# Adjusting share of Te replaced by S to reach a target lattice parameter a for AlTe (rock salt)

Using PBEsol in VASP, I search for the share of Te replaced by S that gives AlTe (rock salt) a lattice parameter a of 5.1246 Å, with a tolerance of 0.0300 Å. In this workflow I am limited to the settings 0, 25, 50, 75 and 100 %.

My first run is at 50 % and gives 5.5182 Å. The value is above the target. With a single run I cannot tell which direction lowers it, so I try 75 % next and get 5.3446 Å.

The last step went the right way but not far enough, so I run further on at 100 %. It gives 5.1288 Å. The search is complete after three runs, as the result falls within the tolerance.